The task is to find the biaxial strain in the (001) plane at which La3Y3TaNbO14 (P1) has a mean nearest-neighbour distance of 2.134 Å, within 0.001 Å. Calculations with SevenNet-0 in SevenNet provide the answer. You can run the calculation only at -1.6, -0.8, 0, +0.8 and +1.6 %.

At 0 %, the first calculation yields 2.128 Å.

The current value is too low. From physics we know that stretching a crystal usually moves its atoms apart, so +1.6 % is the sensible next choice. It yields 2.141 Å.

A linear estimate from the last two runs points to about +0.74 %. You take the closest setting, +0.8 %, and get 2.134 Å.

With this result the search is complete.